To find the biaxial strain in the (111) plane for which the maximum zone-centre phonon frequency without LO shift of BN (zinc blende) is 1080.14 cm⁻¹ (within 4.00 cm⁻¹), I ran a series of PBEsol calculations in VASP. Only -2, -1, 0, +1 and +2 % can be used as settings.

A first run at 0 % results in 1047.28 cm⁻¹. The first result lies below the target. To find out which way to go, I made a second run at -1 % and obtained 1081.25 cm⁻¹. This falls within the tolerance, which ends the search after two runs.